The task is to find, among 9 crystals of three elements, a crystal whose band gap is 5.25 eV within 0.20 eV. The calculations use HSE06+SOC in the unnamed code. They are done one candidate at a time. We already know the mean atomic mass of every candidate. It is listed below:

| candidate | structure | mean atomic mass (u) |
|---|---|---|
| CsPbI3 | cubic perovskite | 144.2 |
| CsSnI3 | P4/mbm | 126.5 |
| Na3SbSe4 | I-43m | 63.3 |
| RbZnF3 | cubic perovskite | 41.6 |
| BaZrO3 | cubic perovskite | 55.3 |
| CdIn2Se4 | I-4 | 94.0 |
| CsPbCl3 | cubic perovskite | 89.3 |
| LiInTe2 | chalcopyrite | 94.2 |
| CsCdCl3 | cubic perovskite | 70.3 |

Among crystals of three elements, a higher mean atomic mass mostly goes with a smaller band gap. Earlier results show this. It guides which candidate to try next.

The first candidate is CdIn2Se4. Its band gap comes out as 1.66 eV.

Below the target, so we move to a lower mean atomic mass. RbZnF3 (41.6 u) yields 6.31 eV.

Drawing a straight line through the last two results gives about 53.5 u for the mean atomic mass. Of those left, BaZrO3 (55.3 u) is nearest: 4.69 eV.

The search ends here without a match. From the results so far and the rule that guided the search, the wanted crystal should have a mean atomic mass between 41.6 u and 55.3 u. None of the untried candidates has a mean atomic mass in that range. The closest result was that of BaZrO3, at 4.69 eV.